Runs with PET-OMAD-S+D3(BJ) in UPET 0.3.1 are used to find the strain along [100] under uniaxial stress at which SbO2 (C2/c) reaches a mean nearest-neighbour distance of 2.0024 Å. A deviation of up to 0.0010 Å is accepted. Calculations are available only at -3, -1.5, 0, +1.5 and +3 %.

The starting point is +3 %. There the value is 2.0098 Å. A result that is too high calls for a change of setting. The change is chosen because stretching a crystal usually moves its atoms apart. +1.5 % is taken next. It yields 2.0056 Å. A linear estimate from the last two runs puts the target near +0.4 %. The closest setting that can be used is 0 %. The run there gives 2.0020 Å. The tolerance is met. The search took three runs in total.